**A target maximum zone-centre phonon frequency without LO shift among crystals that contain antimony**

Which of 14 crystals that contain antimony reaches a maximum zone-centre phonon frequency without LO shift of 470.33 cm⁻¹, within 20.00 cm⁻¹? We answer by computing candidates in turn with PET-MAD-S 1.6 in UPET.

Previous calculations provide the mean nearest-neighbour distance for all candidates. The table below collects them.

```
candidate	structure	mean nearest-neighbour distance (Å)
BaZrSb6	C2/m	2.9549
Ga6SbPS4	C2/m	2.5317
In5SbAs3P	R3m	2.6326
AlGa2SbAs2	Cm	2.4929
GaIn2B3Sb6	P3m1	2.4267
Ga5SbAs4	Cm	2.4723
GaIn2Sb2P	C2/m	2.6284
Al2Ga2SbN3	Pm	1.9724
GaB4Sb2N3	R3m	1.7175
In2Sb2Te3Se3	Imm2	2.8991
LuAgSb4O12	P-1	1.9728
Al2GaAuSb4	Cm	2.6639
GaIn3Sb3N	Amm2	2.4100
Al2Ga2SbAs3	Amm2	2.4860
```

Earlier results for crystals that contain antimony show that a larger mean nearest-neighbour distance mostly goes with a lower maximum zone-centre phonon frequency without LO shift. This trend guides the choice of candidates. We compute GaB4Sb2N3 first and obtain 1140.26 cm⁻¹. The result is too high. We therefore pick a crystal with a larger mean nearest-neighbour distance: Ga6SbPS4, at 2.5317 Å. It gives 260.09 cm⁻¹. A straight line through the last two results puts the target at a mean nearest-neighbour distance of about 2.3372 Å. Among the remaining candidates, GaIn3Sb3N comes nearest, at 2.4100 Å. It gives 456.04 cm⁻¹. With this result inside the tolerance, the search identifies this crystal and stops.